SnSiO4 (Pmn2_1): the biaxial strain in the (001) plane that gives a chosen density

For SnSiO4 (Pmn2_1), the biaxial strain in the (001) plane is sought at which the density equals 5.782 g/cm³ to within 0.006 g/cm³. The runs use rigid-ion Morse in LAMMPS 22 Jul 2025. Calculations can be done at -1, -0.5, 0, +0.5 and +1 % and at no other setting.

The search begins at 0 %, with a result of 5.762 g/cm³. It is known that stretching a crystal usually lowers its density. With the current value too low, the search continues at −1 %, which yields 5.826 g/cm³. A straight line through the two latest results crosses the target near −0.31 %. The closest available setting is −0.5 %, and it yields 5.794 g/cm³. No available setting meets the target. The target of 5.782 g/cm³ falls between the results of the neighbours −0.5 % and 0 %, neither of which is close enough, and the nearer one is −0.5 % at 5.794 g/cm³. Linear interpolation places the target at about −0.31 %.